**Which biaxial strain in the (0001) plane gives MnTl2CoBr6 (P-3m1) the density we want**

Goal: find the biaxial strain in the (0001) plane at which the density of MnTl2CoBr6 (P-3m1) is 5.339 g/cm³, give or take 0.010 g/cm³. The calculations are done with PET-OMat-S in UPET 0.3.1. Only a fixed set of settings is available for runs, namely 0, +0.75, +1.5 and +2.25 %.

The first run, at +2.25 %, gives 5.204 g/cm³. Given that stretching a crystal usually lowers its density, and with the last value too low, the search moves on to +0.75 %. That run gives 5.346 g/cm³. The target of 5.339 g/cm³ is met within the tolerance, and the search ends here.